**Which pressure gives FeC5O5 (C2/c) the wanted minimum direct gap**

Question: which pressure brings the minimum direct gap of FeC5O5 (C2/c) to 3.57 eV, within 0.01 eV? Method: LDA in VASP 6.6.1. Before these calculations, each structure had been relaxed with HSE06+D3. Only 0, 0.5, 1 and 1.5 GPa can be used as settings.

At 0 GPa, the first result is 3.63 eV. The first run sat at the edge of the available settings. It came out too high. Settings on only one side are left to try. The run with 1 GPa gives 3.57 eV. The search ends here, after two runs. The result is within the tolerance.